# Finding a crystal with a given volume per atom among crystals of space group P2/m

The goal is a volume per atom of 50.3 Å³, within 1.0 Å³. The candidates are 10 crystals of space group P2/m. We compute them one by one using PBE in VASP.

One thing is known in advance: the mean atomic mass. This table gives it for each candidate.

| candidate | mean atomic mass (u) |
|---|---|
| La2O | 97.9 |
| CaRu2O4 | 43.7 |
| TiMoSe4 | 76.6 |
| LaZrO3F | 49.5 |
| In3SbAs2 | 102.7 |
| SrAlO4 | 29.8 |
| Li4TmGe | 44.9 |
| Sb2Se5 | 91.2 |
| KTmI4 | 119.3 |
| BaHgI4 | 140.9 |

Here is a rule of thumb for crystals of space group P2/m. When the mean atomic mass is higher, the volume per atom is mostly larger, too. Earlier results support this, and we use it to choose. The first candidate is In3SbAs2. Its volume per atom comes out at 25.6 Å³. We fell short. So we pick BaHgI4, which has a higher mean atomic mass of 140.9 u. The result is 50.8 Å³. This meets 50.3 Å³ within the tolerance. So the search has found its crystal.